**A target effective hole mass among crystals that contain arsenic**

The search covers 10 crystals that contain arsenic and seeks an effective hole mass of 0.201 mₑ, within 0.040 mₑ. Each step is one PBE calculation in VASP 6.6.1. Known band gaps of the candidates, from earlier calculations:

| candidate | band gap (eV) |
|---|---|
| Al2SbAs (Pmc2_1) | 0.8 |
| ScGa2As3 (Cm) | 0.5 |
| NbTl6AsSe8 (P-43m) | 0.9 |
| CaZn2As2 (P-3m1) | 0.4 |
| AlGaIn4AsP5 (Cm) | 0.6 |
| TaPb2AsO6 (Fm-3m) | 0.9 |
| Bi3AsO7 (P-1) | 2.1 |
| Al3Ga3AsP5 (P1) | 1.5 |
| Al2Ga3Sb2As3 (Imm2) | 0.3 |
| Al3Ga2As3P2 (Imm2) | 1.4 |

Guide: among crystals that contain arsenic, earlier results link a larger band gap with a larger effective hole mass in most cases.

First candidate: Bi3AsO7, with 1.917 mₑ. Since the value is too high, the next candidate has a smaller band gap: CaZn2As2, with 0.4 eV. Result: 0.137 mₑ. A straight line through the last two results puts the target at a band gap of about 0.5 eV. Of those left, ScGa2As3 (0.5 eV) is nearest and gives 0.177 mₑ. With this result the target 0.201 mₑ is met, and this crystal is the answer.